One at a time, 12 crystals that contain selenium are examined with r2SCAN in GPAW to find a crystal whose formation energy comes to −0.962 eV/atom, within 0.030 eV/atom.

As a guide, the following table gives the mean atomic mass of each crystal, already known.

```
candidate,mean atomic mass (u)
Zr2Sn2SeS7 (Cm),60.3
Cu4Hg2GePbSe2S6 (Cm),80.3
GaCuHg2Se3S (Cm),100.4
Li2HgSiTeSe3 (Cc),75.9
Zn3CdTeSe2S (Cm),78.3
Mg2InCuSe4 (P1),67.9
Na2Se (antifluorite),41.7
ZnCd2SeS2 (I-4m2),72.2
Y4AsPSe3 (P-6m2),77.6
Mg2ZnCdSe4 (C2/m),67.8
Pb2SeS (Cm),131.4
CdSe (wurtzite),95.7
```

In crystals that contain selenium, as earlier calculations show, a higher mean atomic mass mostly coincides with a higher formation energy. The search takes this tendency as its guide.

The first calculation, for CdSe, yields −0.756 eV/atom. Too high, then. Moving to a lower mean atomic mass leads to Cu4Hg2GePbSe2S6 (80.3 u), for which the calculation returns −0.330 eV/atom. Contrary to expectation, Cu4Hg2GePbSe2S6 lies further from the target. The mean atomic mass alone does not decide the outcome, and the search goes on. With the value above the target, Zr2Sn2SeS7 is chosen for its lower mean atomic mass of 60.3 u. Its result is −1.088 eV/atom. Linear estimation gives a mean atomic mass of about 63.6 u for the target. Among the candidates left, Mg2ZnCdSe4 lies nearest at 67.8 u, and its result is −0.999 eV/atom. The target should lie near a mean atomic mass of 70.9 u, by a straight line through the last two results. ZnCd2SeS2 has 72.2 u, the nearest value left. The calculation gives −0.831 eV/atom. The result exceeds the target, and the search turns to a lower mean atomic mass. The choice is Mg2InCuSe4, at 67.9 u, which yields −0.967 eV/atom. This crystal is therefore the one sought, and the search ends here.